From a set of 9 crystals that contain arsenic, a crystal with a mean nearest-neighbour distance of 2.26 Å, within 0.02 Å, is to be found. For this, PBEsol calculations in VASP 6.6.1 are carried out on one candidate after another. The mean atomic mass is already known for each candidate and is listed in the following table.

\begin{tabular}{lr}
\hline
candidate & mean atomic mass (u) \\
\hline
MgCdGe2As4 (I-4) & 73 \\
Sc2AlAs3 (P-6m2) & 57 \\
Cs2CuAsBr6 (P4/mmm) & 88 \\
Al3B2SbAs4 (Cm) & 52 \\
B5As2P3 (Imm2) & 30 \\
Ga4As2PN (P-42m) & 59 \\
CdSiAsP (Cc) & 62 \\
MgSiAs2 (Pna2\_1) & 51 \\
Ag2PbAsP (P4mm) & 106 \\
\hline
\end{tabular}

Among crystals that contain arsenic, earlier results indicate that a higher mean atomic mass mostly goes with a larger mean nearest-neighbour distance. The search uses this as a guide. The first candidate is Ag2PbAsP, with a calculated mean nearest-neighbour distance of 2.69 Å. Because the result lies above the target, the choice falls on a crystal with a lower mean atomic mass, namely MgCdGe2As4 (73 u). The calculated value is 2.49 Å. From the last two results, a straight line gives a mean atomic mass of about 35 u as the estimate for the target. The candidate closest to it among those remaining is B5As2P3 (30 u), for which the calculation gives 1.97 Å. Joining the last two results by a straight line places the target near a mean atomic mass of 54 u. Among the candidates left, Al3B2SbAs4 (52 u) is the closest, and its calculation yields 2.27 Å. This lies within the tolerance, and the crystal is accordingly the one being looked for.